The task is to find the biaxial strain in the (0001) plane that brings the volume per atom of BeTe (wurtzite) to 21.92 Å³, within 0.04 Å³. Each run is a PET-OMat-S calculation in UPET. Runs are available only at -2.25, -1.5, -0.75 and 0 %.

At 0 %, the first run yields 22.74 Å³. So far the value is too high. We know that stretching a crystal usually gives it more volume. The search therefore moves to -1.5 %. The result is 22.17 Å³. By a linear estimate, the target lies at about -2.16 %. The nearest setting available is -2.25 %, which yields 21.89 Å³. The target was 21.92 Å³. This result lies within the tolerance, so we stop after three runs.